This page tracks a search: what pressure brings the mean nearest-neighbour distance of TiCoSb (half-Heusler) to 2.509 Å, to within 0.002 Å? The calculations use PBEsol in VASP. Only 0, 2, 4 and 8 GPa are available as settings for the runs.

We begin with 0 GPa, which gives 2.519 Å. The current value is too high. Physics tells us that pressure usually brings the atoms closer together. On that basis we pick 4 GPa next and get 2.499 Å. From the last two runs, a linear estimate gives about 2.0 GPa. The nearest setting we can use is 2 GPa, and it gives 2.509 Å. This meets the target of 2.509 Å within the tolerance, which ends the search after three runs.